### Picking, from crystals that contain indium, a crystal with a chosen minimum direct gap

Suppose a minimum direct gap of 2.564 eV is required, within 0.080 eV. Which of 9 crystals that contain indium provides it? We calculate candidates one at a time, using VASP with PBE+rVV10L. All geometries come from an earlier relaxation with PBE. The table gives the known mean atomic mass of the candidates.

```
candidate,structure,mean atomic mass (u)
GaInO3,Cm,46.51
MgAlInO4,R3m,32.87
Sc3In2N5,R-3m,43.45
AlGaInAs3,Imm2,72.72
Ga5InP6,Cm,54.11
In2O3,R-3c,55.53
GaInN2,R-3m,53.14
AlInO3,R32,37.96
YScInN3,Imm2,48.45
```

For crystals that contain indium, a higher mean atomic mass mostly goes with a smaller minimum direct gap, as earlier results show. We use this to choose. For Sc3In2N5, the first candidate, the result is 1.840 eV. To bring the value up, the next candidate has a lower mean atomic mass: MgAlInO4 (32.87 u). It returns 2.626 eV. That result matches the target of 2.564 eV, and the search stops after two runs.